The task is to find, among 11 crystals of space group Pmm2, one with a mean nearest-neighbour distance of 2.04 Å, give or take 0.03 Å. Candidates are calculated one by one with r2SCAN in VASP.

The table below gives the mean atomic mass, already known, for each of the candidates.

```
candidate,mean atomic mass (u)
GaIn3Sb2AsP,95
TaNb2VN4,59
SiGeSnPb2C3,84
BaHf2PbO6,80
ZrHfNb2Si4,71
TaPt2Mo,167
SiGe2SnO8,35
PtIrWMo,167
Na2TaNbO6,42
Si2Ge3SnPbC,76
HfTiV2N4,48
```

Among crystals of space group Pmm2, a higher mean atomic mass has usually gone hand in hand with a larger mean nearest-neighbour distance. That pattern steers the search. We start with HfTiV2N4, which gives 2.08 Å. To bring the value down, the next choice has a lower mean atomic mass: Na2TaNbO6, at 42 u, giving 2.03 Å. With that result, the search has found its crystal, after two runs.